At which pressure does the density of CaZr2PbO6 (Amm2) reach 6.56 g/cm³, within 0.03 g/cm³? We answer this with PBEsol calculations in Quantum ESPRESSO 7.5. Runs can be performed at 0, 4, 8 and 16 GPa, but not at any intermediate setting.

Our first run is at 0 GPa and gives 6.35 g/cm³. The result so far is too low. Since pressure raises the density, we move to 8 GPa, which gives 6.73 g/cm³. Fitting a straight line to the last two runs gives about 4.4 GPa. Running at 4 GPa, the nearest setting, yields 6.55 g/cm³. That result meets the target of 6.56 g/cm³ within the tolerance, and we stop after three runs.